Search among 15 crystals that contain aluminium for a formation energy of −2.3347 eV/atom, tolerance 0.1000 eV/atom. Each candidate run separately with MACE-MPA-0 in MACE. Earlier calculations give the mean nearest-neighbour distance of each candidate. They are listed below.

| candidate | structure | mean nearest-neighbour distance (Å) |
|---|---|---|
| Al5InAs3P3 | Cm | 2.42 |
| Al5SbAs2P2 | I-4m2 | 2.44 |
| AlGa2SbN2 | Cm | 2.04 |
| ScAlCu2O4 | P-6m2 | 1.90 |
| Sc2Al5InO12 | R3 | 1.92 |
| Al2NiRu | Heusler | 2.55 |
| Lu2AlGaO6 | C2/m | 1.99 |
| AlCoCu2 | R3m | 2.51 |
| AlNiPdBi | Pmn2_1 | 2.58 |
| La2AlGaSe6 | P4/mmm | 2.67 |
| Al2GaSb3As4P2 | Cm | 2.51 |
| Sc3Al3Ga2B4N12 | P3 | 1.73 |
| ScAl3O6 | P-3m1 | 1.91 |
| BaAl2PbO6 | R32 | 2.05 |
| AlRuMo2 | Heusler | 2.70 |

Earlier results on crystals that contain aluminium: mean nearest-neighbour distance and formation energy mostly rise together. A larger mean nearest-neighbour distance usually means a higher formation energy. This guides which candidate to try. Began with AlRuMo2, which gives 0.1637 eV/atom. Too high. Next comes BaAl2PbO6, whose mean nearest-neighbour distance is smaller at 2.05 Å. Its result is −2.3264 eV/atom. The crystal we looked for is found. The search ends.